The aim of this part of the work was to locate the strain along [100] under uniaxial stress for which the mean nearest-neighbour distance of PtSi (Pnma) equals 2.4205 Å within a tolerance of 0.0007 Å. The calculations were carried out with PET-OMAD-S in UPET 0.3.1. Since runs are possible only at 0, +1, +2 and +3 %, the answer is restricted to these values.

The first calculation, at 0 %, gives 2.4163 Å. It is known that stretching a crystal usually moves its atoms apart. As the current result was too low, this pointed to +2 % as the next setting, and the run there gave 2.4252 Å.

The straight line defined by the last two results crosses the target at approximately +0.9 %, so the next run was made at +1 %, the nearest available setting. It yields 2.4205 Å. This value lies within the tolerance, so the search was complete after three runs.